At which pressure does the density of BaZrO3 (cubic perovskite) reach 6.7 g/cm³, within 0.1 g/cm³? We answer this with PBEsol calculations in VASP. The available settings are 0, 3, 6 and 12 GPa. No other settings can be run.

At 0 GPa, the first run gives 6.2 g/cm³. Because pressure raises the density, a result that is too low calls for a move toward 3 GPa. That run gives 6.4 g/cm³. A straight line through the last two points gives about 7.5 GPa. The nearest available setting is 6 GPa. It yields 6.5 g/cm³. From the last two runs, a straight line hits the target at roughly 12.0 GPa. At 12 GPa, the closest setting, the result is 6.7 g/cm³. The value is close enough. The search ends after four runs.